The search looks for the strain along [111] under uniaxial stress that brings the volume per atom of Cs2SiF6 (Fm-3m) to 19.044 Å³ within 0.010 Å³, using r2SCAN+D3(BJ) calculations in the unnamed plane-wave code. Runs are possible only at -2, -1, 0, +1 and +2 %.

The search starts at 0 % with a result of 19.081 Å³.

It is known that stretching a crystal usually gives it more volume. As the value so far is too high, −2 % is chosen next and yields 18.965 Å³.

Drawing a straight line through the last two runs puts the target at about −0.6 %. The run at −1 %, nearest to it, gives 19.021 Å³.

The target 19.044 Å³ lies between the results for the neighbouring settings −1 % and 0 %, but neither is within the tolerance. The closest is −1 %, with 19.021 Å³. A straight line between the two results reaches the target at about −0.6 %.